We want to find the biaxial strain in the (10-10) plane at which Mg2Zn2SeS3 (P3m1) has a minimum direct gap of 2.93 eV, within 0.02 eV. To find it, we use calculations with HSE06@PBE, carried out in GPAW 26.7.0. The crystal structures were relaxed beforehand with PBEsol, a different method from the one used for these values. Calculations are available only at the following settings: 0, +0.8, +1.6 and +2.4 %.

We start at 0 % and obtain 3.04 eV.

Since the first run already sat at one end of the range of settings and its value was too high, the remaining candidates all lie on one side of it. Of these, +1.6 % comes next, and it gives 2.81 eV.

A linear estimate from the last two runs puts the target at about +0.77 %. The nearest setting we can use is +0.8 %, and it gives 2.93 eV.

With this, the target of 2.93 eV is met within the tolerance, and the search is complete.

The runs described above are set out in the next table, in the same order in which they were carried out.

| strain (%) | minimum direct gap (eV) |
|---|---|
| 0 | 3.04 |
| 1.6 | 2.81 |
| 0.8 | 2.93 |